**Band gap of Sr5TeSe4 (I4/m) as a function of thickness of a film with (100) faces**

We want the thickness of a film with (100) faces that brings the band gap of Sr5TeSe4 (I4/m) to 2.474 eV. A deviation of up to 0.030 eV is accepted. The runs use PBEsol, in the unnamed plane-wave code. We can only run the calculations at 5, 9.9, 14.9 and 19.9 Å.

We start at 14.9 Å. The result is 1.854 eV. This falls short of the target. One result alone does not show the direction, so the next run is at 5 Å. It returns 2.461 eV. That is close enough to 2.474 eV. The search stops after two runs.